The task is to identify, from 14 films that contain cadmium, a crystal whose electron affinity equals 4.12 eV within 0.09 eV. I proceed candidate by candidate, calculating the electron affinity with PBEsol in VASP. The table below gives the mean nearest-neighbour distance for each candidate, as obtained in earlier calculations.

```
candidate          crystal structure                     film  mean nearest-neighbour distance (Å)
CdAs2O6(11-20)                 P-31m                    9.8 Å                               1.8403
Sr3Cd2O5(001)                      –  13 Å, Cd at the surface                               2.4087
Na2CdSnS4(001)                 I-42m                    6.6 Å                               2.5288
Li2CdGe2Sn(11-20)                R3m                    4.5 Å                               2.6592
Zn2CdHg3Te6(010)                  Cm                   13.4 Å                               2.6779
CsCdBr3(10-10)              P6_3/mmc                   13.2 Å                               2.9438
Cd2SeS(11-20)                   P3m1                    8.4 Å                               2.5097
CdBiS2Br(010)                   C2/m                    8.0 Å                               2.6016
Cd3TeSeS(010)                     Cm                    8.7 Å                               2.5544
MgCd2O3(11-20)                  P3m1                    5.1 Å                               2.0095
ZnCdTe2(110)                   I-42d                    8.9 Å                               2.6414
MgCdSeS(11-20)                   R3m                    4.2 Å                               2.4299
CdPb3Te4(100)                   C2/m                   21.9 Å                               3.0466
CdO(110)                 zinc blende                    3.6 Å                               2.0869
```

In earlier results for films that contain cadmium, the mean nearest-neighbour distance and the electron affinity have mostly moved in opposite directions, a larger mean nearest-neighbour distance going with a smaller electron affinity. I follow this trend in picking the next candidate.

The first candidate is Cd2SeS(11-20), with an electron affinity of 4.27 eV. This is too high, so I turned to a crystal with a larger mean nearest-neighbour distance: Cd3TeSeS(010), whose mean nearest-neighbour distance is 2.5544 Å. It gives 4.16 eV. The search is over: this is the crystal that meets the target of 4.12 eV.